## Setting the biaxial strain in the (001) plane to get the target volume per atom for AlAs (zinc blende)

My goal was a volume per atom of 22.464 Å³ for AlAs (zinc blende), within 0.030 Å³, by adjusting the biaxial strain in the (001) plane. I did the calculations in ABINIT at the PBEsol level. I can't choose the setting freely. The runs can be done at -2.25, -1.5, -0.75 and 0 % and at no other values.

My first run, at -2.25 %, gave 22.301 Å³.

The last result was too low, and since stretching a crystal usually gives it more volume, -0.75 % was the sensible next setting. That run gave 22.664 Å³.

A straight line through the last two runs reaches the target at about -1.58 %. The nearest setting I could use was -1.5 %, and it gave 22.485 Å³.

That falls within the tolerance, so I did not need further runs. It took three runs in all.